Our aim was to identify, among 9 crystals of space group P4/mmm that contain oxygen, a crystal with a minimum direct gap of 1.88 eV to within 0.08 eV. Each candidate's minimum direct gap was calculated in turn with PBE+rVV10L in VASP. The mean nearest-neighbour distance of each candidate is known from earlier calculations and is listed in the table below.

```
candidate	mean nearest-neighbour distance (Å)
Ba3ZrHf2O9	2.270
Ba2TaGaO6	2.158
KHf2BiO6	2.213
Sr2TiSnO6	2.142
LiGaO2	1.924
KLaHf2O6	2.213
ZrTiPb2O6	2.153
HfTiPb2O6	2.151
KScHf2O6	2.178
```

Within crystals of space group P4/mmm that contain oxygen, earlier results show the mean nearest-neighbour distance and the minimum direct gap rising together for the most part, with a larger mean nearest-neighbour distance mostly meaning a larger minimum direct gap, and this informed the order of the search.

The first candidate was HfTiPb2O6, whose minimum direct gap came out as 1.63 eV.

This is too low, so we turned next to a crystal with a larger mean nearest-neighbour distance, namely KScHf2O6, whose mean nearest-neighbour distance is 2.178 Å. It gave 2.12 eV.

Drawing a straight line through the two most recent results points to a mean nearest-neighbour distance of roughly 2.165 Å. Among the candidates left, Ba2TaGaO6 lies closest, at 2.158 Å, and its calculation returned 1.70 eV.

After three runs, the search closes without finding the crystal it was looking for. The rule behind the search, applied to the results so far, calls for a mean nearest-neighbour distance between 2.158 Å and 2.178 Å, but no candidate that remains untried lies within those bounds. Of the crystals computed, Ba2TaGaO6 came closest, with 1.70 eV.